The volume per atom of CuSn (NiAs type) depends on the biaxial strain in the (0001) plane. We look for the biaxial strain in the (0001) plane at which it equals 18.6 Å³, within 0.1 Å³. All runs use r2SCAN in the unnamed code. Runs are possible only at the settings -2.4, -1.2, 0, +1.2 and +2.4 %.

At -2.4 %, the calculation gives 18.0 Å³. The value so far is too low. We know that stretching a crystal usually gives it more volume. This tells us which side to search. The next setting is -1.2 %, and it gives 18.3 Å³. A straight line through the last two runs reaches the target at about 0.0 %. The nearest available setting is 0 %. It gives 18.6 Å³. The tolerance is met. The search took three runs.

The table that follows repeats each run described above. The runs are given in the order in which they were made.

```
strain (%)  volume per atom (Å³)
-2.4                        18.0
-1.2                        18.3
0                           18.6
```